# Crystals that contain scandium screened for a target mean nearest-neighbour distance

The aim is to identify, among 8 crystals that contain scandium, one whose mean nearest-neighbour distance equals 2.722 Å within 0.030 Å. Each candidate is calculated separately in VASP using r2SCAN.

The values of the mean atomic mass, known beforehand for all candidates, are given in the table below.

| candidate | structure | mean atomic mass (u) |
|---|---|---|
| ScAlIn2O6 | Cm | 39.8 |
| Sc3AlC | Pm-3m | 34.8 |
| ScNbSiGeO8 | I-4m2 | 30.5 |
| Sr3Sc3In2C2 | P-4m2 | 65.1 |
| ScAlAu | half-Heusler | 89.6 |
| K2ScTlCl6 | P4/mmm | 54.0 |
| ScAlN2 | Pna2_1 | 25.0 |
| Sc3TlC | Pm-3m | 70.3 |

Previous results for crystals that contain scandium suggest that the mean nearest-neighbour distance is mostly larger when the mean atomic mass is higher, and the candidates are chosen accordingly. The search begins with ScAlIn2O6, for which the calculated mean nearest-neighbour distance is 1.981 Å. With the value too low, ScAlAu is chosen next for its higher mean atomic mass of 89.6 u. The calculation returns 2.730 Å. The deviation from the target is within the tolerance, which identifies this crystal as the one sought.